V2MoO8 (Cmm2): adjusting strain along [100] under uniaxial stress to reach a set band gap

Task: find the strain along [100] under uniaxial stress at which the band gap of V2MoO8 (Cmm2) reaches 2.140 eV, within 0.007 eV. Calculations with HSE06 in VASP answer this. These calculations used structures already relaxed with r2SCAN. The available settings are -1.5, -0.75, 0, +0.75 and +1.5 %, and nothing in between can be run.

Run one: +1.5 %, giving 2.001 eV. Run one took an extreme setting and fell short. Settings on one side are all that is left. Trying +0.75 % gives 2.030 eV. Drawing a straight line through the last two results puts the target at about -2.09 %. The run at -1.5 %, the nearest setting, gives 2.137 eV. That is within the tolerance of the target, so the search ends.

All runs described above are listed below in the order they were made.

| strain (%) | band gap (eV) |
|---|---|
| 1.5 | 2.001 |
| 0.75 | 2.030 |
| -1.5 | 2.137 |